Which of 11 crystals that contain calcium has a density of 4.58 g/cm³, within 0.10 g/cm³? The density is calculated for one candidate at a time. The calculations use PBE in VASP.

The table below shows the known mean atomic mass of each candidate.

```
candidate     structure  mean atomic mass (u)
CaH2CClO3          C2/m                 17.19
CaLaSn2O6           R32                 51.24
Ca2SO            P4/mmm                 32.05
Cs2Ca2Br3Cl3      P-3m1                 69.20
CaSc2SnO6            R3                 34.47
CaCO3              Ama2                 20.02
NaCaLaBr6          P312                 75.71
CaCo2P2          I4/mmm                 43.98
SrCaCu2O4        I4/mmm                 39.85
Ca2TiSnO6        P4/mmm                 34.27
SrCaAl4Si4         P2/m                 34.80
```

The choice is guided by earlier results. In crystals that contain calcium, the mean atomic mass and the density mostly rise together. A higher mean atomic mass points to a higher density. First comes Ca2SO. Its result is 2.77 g/cm³. The value is too low. The next crystal, CaLaSn2O6, has a higher mean atomic mass: 51.24 u. It gives 5.96 g/cm³. Draw a straight line through the last two results. It reaches the target near a mean atomic mass of 42.94 u. The closest remaining candidate is CaCo2P2, with 43.98 u. Its result is 5.14 g/cm³. The last two results define a straight line. That line meets the target at a mean atomic mass near 39.02 u. So SrCaCu2O4 is next, at 39.85 u. It yields 5.12 g/cm³. That is too high. So the next crystal should have a lower mean atomic mass. The choice is Ca2TiSnO6, with a mean atomic mass of 34.27 u. It gives 4.51 g/cm³. The search ends here. This crystal is the one sought.